**Screening of crystals of space group R3m for a chosen elastic constant C11**

I wanted to find which of 11 crystals of space group R3m has an elastic constant C11 of 92.0 GPa, within 9.0 GPa, calculating the elastic constant C11 for one candidate at a time with LDA in the unnamed code. For each candidate, the mean nearest-neighbour distance from earlier calculations is as follows.

```
candidate,mean nearest-neighbour distance (Å)
GeTe,2.81
MgGeN2,1.86
Al2AsP,2.37
MgSnN2,2.03
Ga2AsP,2.36
GaInSeS,2.47
SnTe,3.11
MgSiN2,1.77
ScInCdO4,2.08
Zn2Cd2Te3Se,2.60
BN,1.44
```

To choose among the candidates, I rely on earlier results for crystals of space group R3m, which show that those with a larger mean nearest-neighbour distance mostly have a lower elastic constant C11.

Starting candidate: BN, result 927.0 GPa.

Since the value exceeds the target, I took SnTe, whose mean nearest-neighbour distance is larger at 3.11 Å. The result was 92.7 GPa.

This is the crystal the search was meant to find, and no further candidates need checking.